For AlGa2N3 (Cm), we search for the strain along [100] under uniaxial stress that gives a mean nearest-neighbour distance of 1.943 Å, within 0.001 Å, using PBE as implemented in CP2K 2026.2. We compute this quantity only at -1.5, 0, +1.5 and +3 %.

The first run, at +1.5 %, gives 1.940 Å.

Because stretching a crystal usually moves its atoms apart and the present value is too low, we choose +3 % as the next setting. It gives 1.943 Å. With this value inside the tolerance around the target of 1.943 Å, the search concludes.